At what uniaxial strain along z does the volume per atom of K (bcc) reach 73.13 Å³, within 0.10 Å³? Calculations with PBE in the unnamed plane-wave code answer this. The choice of settings is fixed. Calculations can be done at -3, -2.5, -2, -1.5, -1, -0.5, 0, +0.5, +1, +1.5, +2, +2.5 and +3 %, and at no other values.

First try: 0 %. This gives 73.94 Å³.

Our value is too high. Because stretching a crystal usually gives it more volume, the search moves toward −0.5 %. That run gives 73.57 Å³.

Draw a straight line through the last two results. It hits the target at about −1.09 %. We run the nearest setting, −1 %, and get 73.20 Å³.

It meets the tolerance. In total the search took three runs.